### Screening crystals of space group Cm for a target minimum optical phonon frequency

Using UPET with PET-OMat-S, 14 crystals of space group Cm are screened one at a time for a minimum optical phonon frequency of 32.34 cm⁻¹, within 3.00 cm⁻¹. Below are the candidates with their bulk modulus, obtained in earlier calculations.

| candidate | bulk modulus (GPa) |
|---|---|
| Ta3NbN4O4 | 220.60 |
| Si8Ge3C5 | 128.35 |
| Al5Ni2Cu2Ir | 140.02 |
| Al2Ga4As3P3 | 69.24 |
| Al6PN5 | 156.04 |
| Al2Ga6PN7 | 148.54 |
| Sc3CoBC3 | 164.12 |
| Al3Ga2Sb2As3 | 56.36 |
| Si4Ge7Sn | 61.73 |
| Al4Co3 | 117.39 |
| Cu4AgPt | 146.19 |
| ZnCd3Te2Se2 | 40.53 |
| ZrHf5CN5 | 246.87 |
| AlWMo2N4 | 85.11 |

Among crystals of space group Cm, a higher bulk modulus has mostly gone with a higher minimum optical phonon frequency in earlier results, and the search uses this as a guide.

Starting with ZrHf5CN5 gives a minimum optical phonon frequency of 97.83 cm⁻¹.

Too high. Moving to a lower bulk modulus, the next candidate is Al2Ga6PN7 (148.54 GPa), which gives 76.33 cm⁻¹.

That is too high, so a crystal with a lower bulk modulus is next: AlWMo2N4, with a bulk modulus of 85.11 GPa. It gives 98.43 cm⁻¹.

Against expectation, AlWMo2N4 lands further from the target. Bulk modulus alone does not decide the outcome, and the search goes on. With the result too high, the search moves to ZnCd3Te2Se2, whose bulk modulus is 40.53 GPa, a lower value. It yields 30.65 cm⁻¹.

Target of 32.34 cm⁻¹ met. This crystal is the one the search was after.